The target is an electron affinity of 4.270 eV for ScAlCl6 (single layer), to within 0.010 eV. Runs with PBEsol in Quantum ESPRESSO 7.5 at different values of the biaxial strain in its plane are used to locate it. Only the settings 0, +0.75, +1.5 and +3 % were available for the runs.

At 0 %, the starting point, the result is 4.162 eV. The starting setting was at one end of the range, and the value it produced is too low. This leaves only settings on one side to try. We therefore continue with +0.75 %, which yields 4.215 eV. From a straight line through the latest two values, the target falls at roughly +1.53 %. Running the nearest setting, +1.5 %, gives 4.267 eV. The result is close enough to the target of 4.270 eV, and the search stops after three runs.